**What biaxial strain in the (001) plane gives Rb2InCuCl6 (Fm-3m) the in-plane stress we want?**

The aim is to find the biaxial strain in the (001) plane that gives Rb2InCuCl6 (Fm-3m) an in-plane stress of -0.551 GPa, within 0.100 GPa. This is worked out with a series of calculations using PET-OMAD-S in UPET 0.3.1. Results can be obtained for -2.4, -1.2, +1.2 and +2.4 % and nothing in between.

A first calculation at +2.4 % yields 0.567 GPa.
The value so far is too high. Since more stretching needs more tensile stress, the next setting to try is +1.2 %, which gives 0.347 GPa.
A linear estimate from the last two runs points to about -3.7 %. The nearest setting we can use is -2.4 %, and it gives -1.513 GPa.
A straight line through the last two runs reaches the target at about -0.5 %. The nearest available setting is -1.2 %, which gives -0.611 GPa.
With this result inside the tolerance, the search is complete after four runs.